**Which biaxial strain in the (0001) plane brings Si3Ge5 (P3m1) to the wanted density**

To find the biaxial strain in the (0001) plane at which the density of Si3Ge5 (P3m1) comes to 4.170 g/cm³ (within 0.010 g/cm³), I did a series of r2SCAN calculations with GPAW. For the setting itself, the options are limited to -1.2, 0, +1.2 and +2.4 %.

Starting at +2.4 %, the calculation gave 4.091 g/cm³.

With the current value too low, and given that stretching a crystal usually lowers its density, the sensible next step was +1.2 %. It produced 4.175 g/cm³. With 4.175 g/cm³ at +1.2 %, the target of 4.170 g/cm³ is reached, in two runs altogether.